A screen of crystals that contain germanium for a chosen density of states near the Fermi level

Target: a density of states near the Fermi level of 0.196 states/eV per atom, within 0.010 states/eV per atom, from a pool of 14 crystals that contain germanium. Each run covers one candidate, using LDA in GPAW. Geometries were relaxed with r2SCAN+rVV10 before the runs reported here. Each candidate's mean atomic mass is known beforehand and given below.

```
candidate   structure  mean atomic mass (u)
TaSi3Ge2C2       P3m1                 54.31
Ge2Te3          P-31m                105.61
GePb3C4          Pmm2                 92.78
Al2Ge2S5        P-3m1                 39.95
Si3GeC4          Pmm2                 25.62
Ga2Ge2S5        P-3m1                 49.45
ZnGeSe2          P4mm                 73.99
SiGe2C           P3m1                 46.34
Ge2PbC           P3m1                 91.12
InGe2SbTe5       P3m1                113.32
GaGe2SbTe5       P3m1                108.30
SiGeC           P-3m1                 37.58
CdGeSe2          P4mm                 85.75
GeC              P3m1                 42.32
```

For crystals that contain germanium, earlier results mostly pair a higher mean atomic mass with a higher density of states near the Fermi level. Candidates are picked with this in mind. We start with Al2Ge2S5, which gives 0.057 states/eV per atom. Since the result falls short, the next pick has a higher mean atomic mass: ZnGeSe2 at 73.99 u, yielding 0.247 states/eV per atom. Too high. Moving to a lower mean atomic mass, we try TaSi3Ge2C2 (54.31 u) and get 0.365 states/eV per atom. Against expectation, TaSi3Ge2C2 took the value away from the target. Clearly more than mean atomic mass matters here, and the search goes on. With the result too high, we turn to GeC, which has a lower mean atomic mass (42.32 u). Result: 0.193 states/eV per atom. That matches the target of 0.196 states/eV per atom, and the search among crystals stops here.